Biaxial strain in the (001) plane required for a given product of resistivity and mean free path of LaH2 (fluorite)

Calculations with r2SCAN in the unnamed code determine which biaxial strain in the (001) plane brings the product of resistivity and mean free path of LaH2 (fluorite) to 17.460 ×10⁻¹⁶ Ω m², within 0.030 ×10⁻¹⁶ Ω m². For this search, runs are limited to 0, +1, +2 and +3 %.

Starting point: 0 %, with a result of 17.283 ×10⁻¹⁶ Ω m². The first run used the outermost setting and gave a value that is too low. Only settings on one side remain, so the next run uses +1 %. It gives 17.403 ×10⁻¹⁶ Ω m². Continuing in the same direction, the next run is at +2 %. It gives 17.543 ×10⁻¹⁶ Ω m². The search stops here without success. 17.460 ×10⁻¹⁶ Ω m² falls between the results for +1 % and +2 %, which are adjacent settings, and neither comes within the tolerance. The nearest value, 17.403 ×10⁻¹⁶ Ω m², belongs to +1 %. Interpolating linearly gives about +1.4 % for the target.

The table below lists all runs described above in the order in which they were carried out.

| strain (%) | resistivity × mean free path (×10⁻¹⁶ Ω m²) |
|---|---|
| 0 | 17.283 |
| 1 | 17.403 |
| 2 | 17.543 |